At which biaxial strain in the (100) plane does the minimum direct gap of GaIn3S4 (Cm) come to 1.669 eV, within 0.040 eV? This was answered with r2SCAN+D3(BJ) calculations in VASP 6.6.1. Runs were possible only at -2, -1, 0, +1 and +2 %.

At 0 %, the first run gave 1.285 eV. Since the result was too low and the direction was not yet known, a run at -1 % was added. It returned 1.490 eV. A straight line through the two latest runs gave about -1.9 % for the target, so the next run was at -2 %, the closest available. It gave 1.693 eV. That met the target of 1.669 eV within the tolerance, which closed the search.

The table below records every run from this study in the order it was carried out.

| strain (%) | minimum direct gap (eV) |
|---|---|
| 0 | 1.285 |
| -1 | 1.490 |
| -2 | 1.693 |